### Setting the density of AlGaCu2O4 (P-3m1) by biaxial strain in the (0001) plane

The density of AlGaCu2O4 (P-3m1) depends on the biaxial strain in the (0001) plane. Target: 5.600 g/cm³, tolerance 0.010 g/cm³. Each run is a PBE calculation in VASP 6.6.1. Results can be obtained only for -3, -2, -1 and 0 %.

Start at -3 %. Result: 5.791 g/cm³. Current result: too high. From physics, stretching a crystal usually lowers its density. So the search moves to -1 %. Result: 5.600 g/cm³. The result is close enough to 5.600 g/cm³. The search ends here, after two runs.